# Density of crystals of space group Cm that contain tellurium: selection of a candidate

Among 14 crystals of space group Cm that contain tellurium, one with a density of 7.10 g/cm³ within 0.10 g/cm³ is sought. Each candidate is calculated separately using r2SCAN in the unnamed plane-wave code. Each candidate is listed below with its known mean atomic mass.

```
candidate     mean atomic mass (u)
ZnCdHg4Te6                     145
Mg2Zn4Te3S3                     66
AlGa3GeSb2Te                    85
Cd6TeSe2S3                      88
Mg2PbTe2Se                      98
CdCu2SiTe3Se                    91
Al3GaGeSb2Te                    74
GePb3TeSe3                     132
Ga3InTe2S4                      71
Cd3HgTeS3                       95
GeSn2Te3Se                     110
Cd2Pb3Te3Se2                   139
Sc2Ge2Te4Se                     92
In3Ag3Te5Se                    115
```

Among crystals of space group Cm that contain tellurium, a higher mean atomic mass has mostly gone together with a higher density in earlier results, and the choice was made accordingly.

The first candidate is Cd2Pb3Te3Se2, with a density of 6.26 g/cm³.

Too low a value calls for a higher mean atomic mass. The next candidate, ZnCdHg4Te6 with 145 u, gives 7.07 g/cm³.

This crystal is therefore the one that was looked for.